At which share of Ba replaced by Ca does the formation energy of Ba3SrNb2O9 (P-3m1) reach −2.91 eV/atom, within 0.01 eV/atom? I answered this with HSE06 calculations in the unnamed plane-wave code. The only settings available for runs are 0, 33.3, 66.7 and 100 %.

I began with 33.3 % and got −2.93 eV/atom.

Since the result is too low and I could not yet tell which way to move, I tried 100 %: −2.87 eV/atom.

Drawing a straight line through the last two results puts the target near 56 %. So next is 66.7 %, giving −2.91 eV/atom.

The target of −2.91 eV/atom is met within the tolerance, and the search stops.